The mean nearest-neighbour distance of Mg2TiO4 (spinel) was calculated with the unnamed code at the PBEsol level for several values of the pressure, until a value of 1.9072 Å was reached within 0.0010 Å. Runs can be performed only at the settings 0, 2.5, 5, 7.5 and 10 GPa, and no intermediate values are accessible.

The first calculation, performed at 10 GPa, yielded 1.8787 Å. The value obtained so far was too low. Since pressure usually brings the atoms closer together, the search moved to 5 GPa, which gave 1.8920 Å. From a straight line through the two most recent points, the target is expected at about -0.7 GPa. The run at 0 GPa, the nearest available setting, yielded 1.9068 Å. With this value, the target is reproduced within the tolerance, and the search was terminated.